Biaxial strain in the (100) plane as a control on the volume per atom of NiSi (Pnma)

Which biaxial strain in the (100) plane gives NiSi (Pnma) a volume per atom of 11.96 Å³, within 0.02 Å³, is the question here, and calculations with PET-OMAD-S in UPET settle it. Only the settings -1.2, 0, +1.2 and +2.4 % enter the calculations, so the answer must come from among them.

The search starts at 0 %, where the result is 11.83 Å³.

The search now has a value that is too low. Because stretching a crystal usually gives it more volume, it turns to +1.2 %, and this run produces 11.95 Å³. With this result inside the tolerance, the search concludes.